The objective is a density of 7.729 g/cm³ for ReMoSe2S2 (P-6m2), to within 0.004 g/cm³, by adjusting the strain along [1-100] under uniaxial stress. Each run is a PBE+D3(BJ) calculation in VASP. Calculations are available only at the following settings: -1, -0.5, 0, +0.5 and +1 %.

A first calculation at 0 % yields 7.751 g/cm³. With the result too high, the next setting is chosen on the side indicated by physics: stretching a crystal usually lowers its density. The run at +0.5 % returns 7.730 g/cm³. This is within the tolerance of the target, and the search ends.